Among 10 crystals of space group P3m1, one with a Fermi velocity of 2.521 ×10⁵ m/s, within 0.200 ×10⁵ m/s, is sought. Candidates are calculated one at a time with PBEsol in SIESTA 5.4.2.

Each candidate comes with a known mean atomic mass:

```
candidate  mean atomic mass (u)
NbVCN                     42.47
MnRhBiAs                 110.44
TaWCN                     97.70
FeCoPt                   103.29
TaWN                     126.27
WMoC                      97.27
InAgAu2                  154.16
HfNbN2                    74.85
TaAlCN                    58.49
TiTaC                     80.28
```

For crystals of space group P3m1, earlier results show that the Fermi velocity is mostly higher when the mean atomic mass is higher, so the next candidate is chosen with that in mind. The search starts with TiTaC, which gives 2.743 ×10⁵ m/s. Too high, so the search moves to a lower mean atomic mass. HfNbN2, at 74.85 u, gives 2.869 ×10⁵ m/s. Contrary to the rule of thumb, HfNbN2 lands further from the target. Mean atomic mass alone does not decide the outcome, and the search continues. Since the value is too high, TaAlCN follows, with its lower mean atomic mass of 58.49 u. The result is 2.602 ×10⁵ m/s. This crystal is the one that was looked for, so the search ends here.